This workflow searches 8 crystals of space group P2/c that contain oxygen for one whose band gap equals 3.9 eV to within 0.1 eV, calculating candidates one after another with LAK in VASP. These calculations start from structures relaxed in a preceding step with r2SCAN. Already known for every candidate, the mean atomic mass is given in the following table.

```
candidate  mean atomic mass (u)
LaTaO4                     64.0
InAgW2O8                   59.9
TaInO4                     60.0
TaFeO4                     50.1
YTaO4                      55.6
LuTaO4                     70.0
NbGaO4                     37.8
NbInO4                     45.3
```

In earlier results for crystals of space group P2/c that contain oxygen, crystals whose mean atomic mass is higher mostly have a band gap that is larger, which serves as a guide for the selection.

The search starts with LuTaO4, and the calculation gives 4.8 eV. With the last result too high, TaInO4 is chosen next for its lower mean atomic mass of 60.0 u. Its calculation gives 4.5 eV. A straight line through the last two results puts the target at a mean atomic mass of about 40.0 u. Of the remaining candidates, NbGaO4 comes closest with 37.8 u, and it gives 3.7 eV. The linear estimate from the last two results is a mean atomic mass of about 43.3 u. Among those left, NbInO4 lies closest (45.3 u) and gives 3.9 eV. This crystal satisfies the target within the tolerance, which ends the search after four runs.